We searched 14 crystals of two elements for a crystal whose minimum direct gap equals 3.07 eV to within 0.10 eV, calculating one candidate at a time with TASK in GPAW 26.7.0. Structural relaxation had been carried out beforehand with HSE06+D3, and those structures were used without change.

The following table gives the mean atomic mass of each candidate, which was available beforehand.

```
candidate,structure,mean atomic mass (u)
HgCl2,Pnma,90.50
ZrS3,P2_1/m,46.85
GaS,R-3m,50.89
MoS2,P6_3/mmc,53.36
CO2,P4_2/mnm,14.67
CS2,rutile,25.38
GaSe,R3m,74.35
GaSe,P-6m2,74.35
InSe,R3m,96.90
AsCl5,C2/m,42.03
InSe,P6_3/mmc,96.90
Sb2Se3,Pnma,96.09
MoSe2,R3m,84.63
HgCl2,CdI2 type,90.50
```

Among crystals of two elements, earlier results showed that the minimum direct gap was mostly smaller where the mean atomic mass was higher, and candidates were chosen accordingly.

The initial candidate, InSe (R3m), gave a minimum direct gap of 1.60 eV.

The next candidate, GaSe (R3m), was chosen for its lower mean atomic mass of 74.35 u, because the previous value was too low. It gave 2.32 eV.

The straight line through the previous two results reached the target at a mean atomic mass of about 50.86 u. Among those left, GaS was nearest, at 50.89 u, and its result was 3.03 eV.

The target was reached with GaS, which gave 3.03 eV after three runs in total.